The task is to find the share of O replaced by S at which the mean nearest-neighbour distance of Na2O (antifluorite) reaches 2.383 Å, within 0.020 Å. We answer this with PBEsol calculations in VASP. In this workflow the setting can take the values 0, 25, 75 and 100 % and nothing in between.

The first run, at 100 %, gives 2.817 Å. The first run used the setting at one end of the available range, and its result was too high. That leaves only the settings on one side, so the workflow moves on to 75 %, which gives 2.624 Å.

A straight line through the last two runs reaches the target at about 44 %. The nearest setting available is 25 %, which gives 2.486 Å. We moved in the right direction but are not there yet. Going further, to 0 %, gives 2.394 Å. Since this is close enough to 2.383 Å, within the tolerance, no further runs are needed. The search took four runs in total.